This search looks for the share of Ti replaced by Ge at which the lattice parameter c of TiO2 (P6_222) comes to 5.93 Å, to within 0.02 Å. MACE-MPA-0 calculations, run in MACE 0.3.16. The available settings are 0, 33.3, 66.7 and 100 %, and no others can be run.

Starting at 0 %: 6.35 Å.

Run one sat at the edge of the available settings and came out too high. With one side left to search, 66.7 % is next. Result: 6.06 Å.

A straight line through the last two runs reaches the target near 97 %. Nearest available setting 100 % gives 5.94 Å.

This is within tolerance of the target, so the search ends.